### Finding the pressure at which BiFeO3 (P4mm) reaches the wanted density

The task is to find the pressure at which BiFeO3 (P4mm) has a density of 8.54 g/cm³, within 0.01 g/cm³. I use LDA calculations in CP2K for it. Keep in mind that the setup allows 0, 1, 2 and 3 GPa and nothing else.

I start at 0 GPa and get 8.27 g/cm³. The value so far is too low. Since pressure raises the density, I move to 2 GPa, which gives 8.45 g/cm³. Going by a straight line through the last two points, the target lies at about 3.0 GPa. So I take 3 GPa, the nearest setting, which gives 8.53 g/cm³. It falls within the tolerance, which ends the search after three runs.

The table below lists all the runs I describe above, in the order I ran them.

| pressure (GPa) | density (g/cm³) |
|---|---|
| 0 | 8.27 |
| 2 | 8.45 |
| 3 | 8.53 |